Calculations with SevenNet-0 in SevenNet determine at which thickness of a film with (001) faces the mean nearest-neighbour distance of AlGaO3 (C2/m) comes to 1.8030 Å within 0.0010 Å. The available settings are limited to 5.6, 11.1, 16.7 and 22.2 Å.

The first run, at 22.2 Å, gives 1.8105 Å. The result at the extreme setting exceeds the target, which leaves settings on a single side. Of these, 11.1 Å is the next to run, and it returns 1.8027 Å. This satisfies the tolerance, and the search concludes.